Target minimum direct gap of SnO (P4/nmm) and the number of layers that yields it

The aim is to find the number of layers that brings the minimum direct gap of SnO (P4/nmm) to 2.0 eV, within 0.1 eV. We answer this with r2SCAN+rVV10 in VASP 6.6.1. The available settings are limited to 1, 2, 3 and 4 layers.

At 3 layers, the first calculation yields 2.2 eV.

Since one run alone does not reveal the direction and the value is too high, we try 2 layers next and obtain 2.5 eV.

The value moves away from the target. We therefore turn to 4 layers, on the opposite side, and obtain 2.0 eV.

This satisfies the tolerance, and the search concludes.